Identification of a crystal with a specified formation energy among crystals that contain calcium

It is asked which of 11 crystals that contain calcium has a formation energy of -1.94 eV/atom, within 0.10 eV/atom. The formation energy is calculated with PBEsol in VASP 6.6.1 for one candidate at a time.

The table below lists the volume per atom of the candidates, as obtained in earlier calculations.

```
candidate               volume per atom (Å³)
CaZrHfPbO6 (I-4)                      13.289
KCaLuH6 (P-6m2)                       11.373
Ba2Ca2Fe3HgO8 (P4/mmm)                14.267
Ca3LaTaAl3O12 (Amm2)                  11.019
CaZn2Pb2 (P4/nmm)                     24.972
Ca2MgP2O8 (R-3m)                      10.889
CaZn2Ga2 (P4/nmm)                     18.473
SrCaTi2O6 (P4/mmm)                    11.596
Ca2TiSnO6 (R3m)                       12.385
CaLaAlO4 (I4mm)                       11.936
Ca2HfSnO6 (Pmm2)                      13.431
```

The choice is guided by a trend seen in earlier results for crystals that contain calcium: among them, a larger volume per atom mostly goes with a higher formation energy.

For the first candidate, Ca2TiSnO6, the calculation gives -2.72 eV/atom. This result is too low, so a crystal with a larger volume per atom is taken next: Ca2HfSnO6, with a volume per atom of 13.431 Å³. It gives -2.82 eV/atom. For Ca2HfSnO6, the result departs from the target instead of approaching it. The volume per atom therefore cannot be the sole guide, and the search goes on. To raise the result, a crystal with a larger volume per atom is required, and CaZn2Ga2, with 18.473 Å³, is selected. It gives -0.36 eV/atom. A straight line through the last two points meets the target at a volume per atom of about 15.235 Å³. The candidate nearest to this among those left is Ba2Ca2Fe3HgO8 (14.267 Å³), which gives -1.95 eV/atom. The result lies within the tolerance of the target, so this is the crystal that was looked for, and the search is concluded after four runs.